## Matching a required Young's modulus among crystals with the half-Heusler structure that contain antimony

Task: find which of 9 crystals with the half-Heusler structure that contain antimony has a Young's modulus of 118.5 GPa, within 4.0 GPa. Young's modulus is calculated one candidate at a time with PET-OMAD-S in UPET. The table lists the mean nearest-neighbour distance of every candidate, taken from earlier calculations.

```
candidate,mean nearest-neighbour distance (Å)
ScPtSb,2.73
ScPdSb,2.72
LiZnSb,2.73
ScNiSb,2.61
TiNiSb,2.54
NbRuSb,2.65
TaFeSb,2.55
TaRuSb,2.65
CdAgSb,2.84
```

The choice is guided by earlier results for crystals with the half-Heusler structure that contain antimony: where the mean nearest-neighbour distance is larger, the Young's modulus is mostly lower. The search starts with LiZnSb: Young's modulus is 65.2 GPa. The value is too low. NbRuSb, whose mean nearest-neighbour distance is smaller at 2.65 Å, gives 163.5 GPa. A straight line through the last two results puts the target at a mean nearest-neighbour distance of about 2.69 Å. Closest among those left is ScPdSb (2.72 Å), which gives 115.6 GPa. The target is met within the tolerance, and this crystal ends the search.